At what biaxial strain in the (100) plane does AgCNO (Cmcm) arrive at a strain normal to the plane of 5.91 %, give or take 0.50 %? The search below answers this with rVV10 calculations in the unnamed code. Runs are available at -2, -1, +1 and +2 % and at no other settings.

To begin with, a run at +1 % gives -2.54 %.

It is known that a crystal that is stretched in a plane usually gets thinner across it. Since the value found so far is too low, the search shifts accordingly to -2 %, where the result is 5.92 %. This is within the tolerance of the target value, so no further runs are needed.